This search seeks the shear strain between [11-20] and [0001] at which the band gap of CdS (wurtzite) equals 1.911 eV within 0.005 eV, computed with HSE06@PBE in GPAW. Before these calculations, each structure was relaxed with PBE. The accessible settings are restricted to 0, +2.25, +4.5 and +6.75 %.

Starting at +2.25 % gives 1.950 eV. This is too high, and one run does not show the direction, so a second run follows at +6.75 %. It gives 1.865 eV. A straight line through the last two runs reaches the target at about +4.3 %. The nearest available setting, +4.5 %, gives 1.909 eV. This satisfies the tolerance, and the search is complete after three runs.

Below, each run is listed in the order in which it was made.

| strain (%) | band gap (eV) |
|---|---|
| 2.25 | 1.950 |
| 6.75 | 1.865 |
| 4.5 | 1.909 |